The aim is to find the pressure that gives PdTe2 (CdI2 type) a volume per atom of 22.9 Å³, to within 0.1 Å³. Runs with PET-MAD-S 1.6 in UPET settle the question. Runs are available only at the following settings: 0, 1.5, 3 and 6 GPa.

The search starts at 0 GPa, which gives 25.3 Å³.

At this point the value is too high. We know that pressure lowers the volume per atom. Following that, the next choice is 3 GPa, and the result is 23.9 Å³.

From a straight line through the two latest results, the target should be reached at roughly 5.1 GPa. At 6 GPa, the nearest setting available, the result is 22.9 Å³.

This result is close enough to the target of 22.9 Å³, and the search stops after three runs.

Each run described above appears in the table below, in the order in which it was carried out.

```
pressure (GPa)  volume per atom (Å³)
0                               25.3
3                               23.9
6                               22.9
```